There are 10 crystals that contain tantalum to choose from. We want one whose maximum zone-centre phonon frequency without LO shift is 436.96 cm⁻¹, within 20.00 cm⁻¹, and we calculate one candidate at a time with PET-OMat-S in UPET 0.3.1. The volume per atom of each candidate has been calculated before. These results are collected below.

```
candidate           volume per atom (Å³)
Ti2TaNbCo8 (P3m1)                   12.4
Ti2TaPtSi4 (Pmmm)                   15.0
TaWB4 (P-6m2)                        9.5
Li3TaTe4 (Pm-3m)                    26.4
Ba2TiTaO6 (P4/mmm)                  13.7
Ta2CrC3 (P-3m1)                     10.4
Ta6W (Fmmm)                         17.9
TaNbGa2N4 (P-6m2)                   10.3
ZrTaNbVC4 (R3m)                     11.1
Ta2CoCuSn2 (P3m1)                   17.1
```

For crystals that contain tantalum, earlier results suggest a pattern. Where the volume per atom is larger, the maximum zone-centre phonon frequency without LO shift is mostly lower. We let this guide the search.

The first candidate is Ta2CrC3, which gives 626.09 cm⁻¹. The value is above the target. We therefore choose Ti2TaPtSi4, which has a larger volume per atom of 15.0 Å³, and obtain 384.03 cm⁻¹. From the last two points, a straight line gives a volume per atom of about 14.0 Å³ for the target. We pick Ba2TiTaO6, whose volume per atom of 13.7 Å³ is nearest, and obtain 557.41 cm⁻¹. In all, three runs were made, and none produced the crystal we were after. The rule that steered the search, read together with these results, places the wanted volume per atom between 13.7 Å³ and 15.0 Å³. No untried candidate has a value there. The closest was Ti2TaPtSi4, at 384.03 cm⁻¹.